Target: a density of states near the Fermi level of 0.75 states/eV per atom for ZrRuAs (P-62m), within 0.01 states/eV per atom. I vary the thickness of a film with (10-10) faces and calculate with PBEsol, using VASP 6.6.1. Only 5.7, 11.4, 17 and 22.7 Å can be computed, so I stay with those.

First run, at 11.4 Å: 0.68 states/eV per atom. The result is too low. With only one point I do not know which way to move, so I run 17 Å: 0.66 states/eV per atom. The last step moved away from the target. So I try 5.7 Å, on the other side. Result: 0.74 states/eV per atom. This result is within the tolerance, so no further runs are needed.

I collect all runs in the table below, earliest first.

```
thickness (Å)  DOS within 0.2 eV of the Fermi level (states/eV per atom)
11.4                                                                0.68
17                                                                  0.66
5.7                                                                 0.74
```